Si3SnC4 (Amm2): solving for the strain along [001] under uniaxial stress at a wanted volume per atom

Calculations with PBE in Quantum ESPRESSO were used to find the strain along [001] under uniaxial stress at which the volume per atom of Si3SnC4 (Amm2) is 12.039 Å³, within 0.010 Å³. There are no runs outside 0, +1.5, +3 and +4.5 %, so intermediate settings cannot be checked.

At 0 % the result is 11.861 Å³. Current result: too low. Stretching a crystal usually gives it more volume, so the correction points one way, and +1.5 % is the next run. It gives 11.945 Å³. The last two runs, joined by a straight line, reach the target at roughly +3.2 %. At +3 %, the nearest possible setting, the result is 12.035 Å³. This meets the target within the tolerance. Total: three runs.